Calculations with PBE in GPAW are used to determine the share of Cd replaced by Mg at which the band gap of CdTe (wurtzite) equals 1.0 eV, within 0.1 eV. Calculations can be carried out at the following settings only: 0, 25, 50, 75 and 100 %.

A starting value of 2.4 eV is obtained at 100 %. The first run was made at the extreme setting, and the value obtained is too high. Only settings on one side remain, so 50 % is taken next. It gives 1.4 eV. The linear estimate from the last two runs is about 30 %. Since 25 % is the nearest available setting, it is chosen, and it gives 1.0 eV. The result agrees with the target within the tolerance, so the search is stopped after three runs.